A value of the strain along [1-100] under uniaxial stress is sought for which As (R-3m) has a transverse strain of −0.325 %, within 0.080 %. The transverse strain is calculated with PBE+D3(BJ) using VASP. The available settings are restricted to -2.4, -1.2, +1.2 and +2.4 %.

The initial run is carried out at +2.4 % and gives −0.775 %. The current value being too low, the next setting is taken on the side indicated by the fact that a crystal that is stretched in one direction usually shrinks across it. At −1.2 %, 0.414 % is found. A linear estimate from the last two results places the target near +1.0 %. The closest setting available is +1.2 %, which yields −0.370 %. With this result inside the tolerance, the search is complete after three runs.